Target: a density of 5.825 g/cm³, within 0.090 g/cm³. Candidates: 14 crystals of space group Cm that contain sulfur. Method: PBEsol in GPAW 26.7.0, one candidate per run.

Below, each candidate appears with its known mean atomic mass.

```
candidate      mean atomic mass (u)
MgZn3S4                       43.59
Cd3HgTeS3                     95.20
Ag2HgSnSe3S                  100.50
Zn3Al3As2PS3                  46.17
LiGaSeS                       46.92
ZnCu2SnSe3S                   72.52
GeSnS2                        63.86
MgZnCd2S4                     55.34
NaLiY2S4                      42.00
Ge3Sn2Te2Se2S                 90.05
ZnCd3S4                       66.36
Sn3TeSe4S                     92.41
Sn4TeSe2S5                    76.72
Li2HgSnSe3S                   75.27
```

For crystals of space group Cm that contain sulfur, mean atomic mass and density mostly rise together in earlier results. A higher mean atomic mass therefore suggests a higher density.

A first calculation, for Zn3Al3As2PS3, gives 3.709 g/cm³. Since this is too low, a crystal with a higher mean atomic mass is taken next: Sn3TeSe4S, with a mean atomic mass of 92.41 u, which gives 5.847 g/cm³. This crystal matches the target of 5.825 g/cm³. No further candidates are needed.